Here we look for the pressure at which the lattice parameter c of Sr2RuSnO6 (I4/m) equals 7.9997 Å, within 0.0050 Å, based on PBEsol calculations in the unnamed plane-wave code. Runs are available only at the following settings: 0, 2.5, 5 and 10 GPa.

A first run at 5 GPa yields 8.0507 Å.
Going to 10 GPa is the natural next step, because the value is too high and pressure usually shortens the lattice parameters. The run at 10 GPa gives 7.9993 Å.
That is within the tolerance of the target, so the search ends after two runs in total.